# Finding a target mean nearest-neighbour distance among crystals of three elements

This section records a search among 11 crystals of three elements for one with a mean nearest-neighbour distance of 2.348 Å, within 0.030 Å. Each candidate was calculated in turn with PET-MAD-S 1.6 in UPET 0.3.1. The known mean atomic mass of the candidates is as follows.

```
candidate  structure  mean atomic mass (u)
Zr2TiC3        P-3m1                 44.39
YNbC2           R-3m                 51.46
LiAuS       P6_3/mmc                 78.66
NbAlO4         P-4m2                 30.65
BaRh2Ge2      I4/mmm                 97.68
Al2InN3        I-4m2                 35.13
Hf4SiC3     P6_3/mmc                 97.26
ZrW2N3        Cmc2_1                 83.49
TaNb3C4         C2/m                 63.46
Nb2CN          P-3m1                 52.96
NbW2Si6         C2/m                 69.90
```

Among crystals of three elements, earlier results show that those with a higher mean atomic mass mostly have a larger mean nearest-neighbour distance. I used this to guide the choice. For the first candidate, Zr2TiC3, the mean nearest-neighbour distance is 2.285 Å. Too low, so I looked for a higher mean atomic mass and took YNbC2 (51.46 u). The result is 2.333 Å. I therefore take this crystal as the answer to the search, after two runs in total.